The goal is a minimum direct gap of 3.02 eV, within 0.20 eV, among 12 crystals that contain silicon. The candidates are calculated one by one with HSE06 in the unnamed plane-wave code. The geometries were taken from an earlier relaxation with r2SCAN. The mean atomic mass is already known for every candidate and is listed below.

\begin{tabular}{lrr}
\hline
candidate & structure & mean atomic mass (u) \\
\hline
SiSn & P3m1 & 73.4 \\
SiSn3O8 & C2/m & 42.7 \\
TiCd2SiO6 & Fm-3m & 39.7 \\
Ca2SiGeN4 & I-4 & 29.6 \\
CdSiAs2 & I-42d & 72.6 \\
MgSiP2 & I-42d & 28.6 \\
Mg2SiGeO6 & C2/m & 24.5 \\
MgSiAs2 & I-42d & 50.6 \\
ZnCu2SiS4 & I-4 & 43.6 \\
Ba2SiGeN4 & I-4 & 53.9 \\
Sr2SiGeN4 & I-4 & 41.5 \\
MoSi2 & P6\_222 & 50.7 \\
\hline
\end{tabular}

Earlier results for crystals that contain silicon show that those with a higher mean atomic mass mostly have a smaller minimum direct gap, and this guides which candidate to try next.

1. The first candidate is SiSn3O8, and its minimum direct gap comes out as 3.25 eV.
2. That is too high, so a crystal with a higher mean atomic mass is next: ZnCu2SiS4, whose mean atomic mass is 43.6 u. It gives 2.99 eV.

With this result the search is complete, as this crystal is the one we set out to find.